We have 12 films with (11-20) faces that contain carbon. We want one with a work function of 3.933 eV, give or take 0.060 eV. Each candidate is calculated separately with PBEsol in GPAW.

We already know the mean nearest-neighbour distance for every candidate from earlier calculations. Here they are.

```
candidate        crystal structure   film  mean nearest-neighbour distance (Å)
KAgMo2C2(11-20)              P-6m2  6.2 Å                                 2.24
ZrWC2(11-20)                 P-6m2  6.1 Å                                 2.08
V2C(11-20)               CdI2 type  4.3 Å                                 1.95
ScTaC2(11-20)                 R-3m  9.5 Å                                 2.13
MoSi3C4(11-20)                P3m1  7.7 Å                                 1.86
ZrTiC2(11-20)                 R-3m  8.0 Å                                 2.14
Ba2Ag2CS(11-20)              P-6m2  8.5 Å                                 2.49
SiC(11-20)                    P3m1  7.7 Å                                 1.73
Ge7C(11-20)                   P3m1  5.7 Å                                 2.27
TiMoC2(11-20)                 R-3m  4.5 Å                                 2.08
Ba2Li2CS(11-20)              P-6m2  4.1 Å                                 2.43
ZnSnTeC(11-20)                 R3m  5.6 Å                                 2.12
```

Here is a useful pattern from earlier results. Among films with (11-20) faces that contain carbon, the work function is mostly smaller when the mean nearest-neighbour distance is larger. This guides the search. The first candidate is SiC(11-20). Its work function comes out as 4.904 eV. The result is above what we want. We turn to V2C(11-20), which has a larger mean nearest-neighbour distance of 1.95 Å. Its calculation gives 3.925 eV. Here we have found the crystal we were looking for. No more candidates need checking.